Effect of biaxial strain in the (0001) plane on the volume per atom of Mn5Si3 (P6_3/mcm), with a target value in view

I search for the biaxial strain in the (0001) plane that brings the volume per atom of Mn5Si3 (P6_3/mcm) to 10.925 Å³ ± 0.020 Å³, calculating with r2SCAN in VASP. Available settings: -1, -0.5, 0, +0.5 and +1 %. Calculations at other settings are not possible.

I start at +1 % and obtain 11.087 Å³.

So far the result is too high. Because stretching a crystal usually gives it more volume, the next run used +0.5 %. It gives 11.008 Å³.

The linear estimate from the last two runs is about -0.03 %. I run the closest setting, 0 %, and get 10.931 Å³.

That is within the tolerance, so the search ends here.